## Search for the thickness of a hydrogen-capped film with (110) faces that gives SiC (zinc blende) the wanted band gap

Using GPAW 26.7.0 with HSE06@PBE, a series of runs for SiC (zinc blende) was made to locate the thickness of a hydrogen-capped film with (110) faces that gives a band gap of 3.037 eV to within 0.060 eV. Before these calculations, the structures had been relaxed with PBE. Runs are restricted to 4.6, 7.7, 10.8 and 13.9 Å.

Starting at 10.8 Å, the calculation yields 2.754 eV.

With the result too low and no direction yet known, a second calculation at 13.9 Å gives 2.607 eV.

Because the previous change moved the result away from the target, the setting is taken to the opposite side, 7.7 Å, giving 3.034 eV.

With this value inside the tolerance, the search is complete.